Search among single layers for a crystal with a given ionisation energy

We search 9 single layers for an ionisation energy of 6.7 eV, within 0.1 eV, with one PBE0@PBE calculation in GPAW per candidate. All crystal structures were relaxed beforehand with r2SCAN+D3(BJ).

The table lists the band gap of each candidate from previous calculations.

| candidate | band gap (eV) |
|---|---|
| HfSeS | 2.346 |
| La2GeBr2 | 1.389 |
| SbBr3 | 4.574 |
| HfS2 | 2.897 |
| GaSe | 3.588 |
| GaS | 3.963 |
| GaTe | 2.775 |
| BiSb3Te6 | 1.765 |
| InSe | 3.032 |

The choice uses the trend found earlier for single layers: a larger band gap mostly comes with a higher ionisation energy.

The first candidate, InSe, gives 6.1 eV. A larger band gap should raise the result, so GaSe (3.588 eV) is calculated next, giving 6.6 eV. It is thus the crystal sought, identified after two runs.